For Zr5Al2C3 (R-3m), we search for the strain along [0001] under uniaxial stress that brings the density to 5.615 g/cm³ within 0.005 g/cm³. Each run is a PBEsol calculation in VASP. We can run the calculation at -2.4, -1.6, -0.8 and 0 %, and at no other setting.

The first run, at 0 %, gives 5.599 g/cm³. The result so far is too low, and stretching a crystal usually lowers its density. On that basis the search continues with −0.8 %, which returns 5.626 g/cm³. The search ends without a match. The target of 5.615 g/cm³ falls between the results for −0.8 % and 0 %, which are neighbours among the available settings, yet both miss it by more than the tolerance. Of the two, −0.8 % comes closest at 5.626 g/cm³. Interpolating linearly, the target would be reached at about −0.47 %.